Finding the biaxial strain in the (010) plane that gives In3Sn (Cmmm) the wanted in-plane stress

The question is at which biaxial strain in the (010) plane the in-plane stress of In3Sn (Cmmm) reaches 0.682 GPa, within 0.100 GPa. We answer it with r2SCAN calculations in the unnamed plane-wave code. We can only run the calculation at a fixed set of settings, namely -1.5, -0.75, +0.75 and +1.5 %.

We start at -1.5 % and get -1.240 GPa. The value so far is too low. We know that more stretching needs more tensile stress, so the next setting should lie on the side that corrects this. That points to -0.75 %, which gives -0.633 GPa. If we draw a straight line through the last two runs, it reaches the target at about +0.87 %. The nearest setting we can use is +0.75 %, and that gives 0.615 GPa. Since this is within the tolerance of the target value, there is no need for another run.

The table below gathers the runs we just walked through, listed in the order they were done.

| strain (%) | in-plane stress (GPa) |
|---|---|
| -1.5 | -1.240 |
| -0.75 | -0.633 |
| 0.75 | 0.615 |